Using PBE0 in the unnamed code, we calculate the electron affinity of BaH2 (Pnma) at several values of the thickness of a film with (010) faces until it reaches 0.935 eV, within 0.020 eV. The crystal structures had been relaxed beforehand with a different method, PBEsol. Calculations are available only at 4.1, 6.2, 8.2 and 10.3 Å, so the answer has to be chosen from among these settings.

A first calculation at 6.2 Å yields 0.552 eV.

This is too low, and with a single run it is not clear which way to go, so a second run is made at 8.2 Å. It gives 0.524 eV.

This moved away from the target, so we turn round and try 4.1 Å, on the other side, obtaining 0.928 eV.

This is within the tolerance, so the search ends here after three runs.